### Screening crystals that contain chromium for a target maximum atomic spin moment

Target: a maximum atomic spin moment of 3.14 μB, within 0.06 μB. Candidates: 13 crystals that contain chromium. Method: LDA in CP2K 2026.2, one candidate per run. Earlier calculations provide the following values of volume per atom.

| candidate | structure | volume per atom (Å³) |
|---|---|---|
| CrPO4 | Cmcm | 9.907 |
| CrTe | NiAs type | 20.907 |
| Cr2AlCuTe6 | R3 | 23.407 |
| CrAgTeSe | R3m | 21.993 |
| CrN | rock salt | 8.095 |
| ZrCrN2 | P4/mmm | 10.279 |
| CrSBr | Pmmn | 20.894 |
| CrNiO4 | Cmcm | 10.517 |
| CrBO3 | R-3c | 8.291 |
| VCrO4 | Cmcm | 10.959 |
| CrO2 | P4_2/mnm | 9.038 |
| Cr4S3I4O | Pmm2 | 22.937 |
| Cr3GaP | Pm-3m | 14.716 |

In earlier results for crystals that contain chromium, a larger maximum atomic spin moment mostly comes with a larger volume per atom. Candidates are chosen with this in mind.

First, Cr3GaP: the maximum atomic spin moment is 2.20 μB.

Below the target, the search moves to a larger volume per atom and takes Cr4S3I4O (22.937 Å³). This gives 3.32 μB.

Linear estimate: a volume per atom of about 21.616 Å³. Nearest remaining candidate: CrAgTeSe, at 21.993 Å³. Result: 3.28 μB.

This is too high, so a crystal with a smaller volume per atom is next: CrSBr, with 20.894 Å³. It gives 3.14 μB.

This is the crystal sought. In total, four runs were made.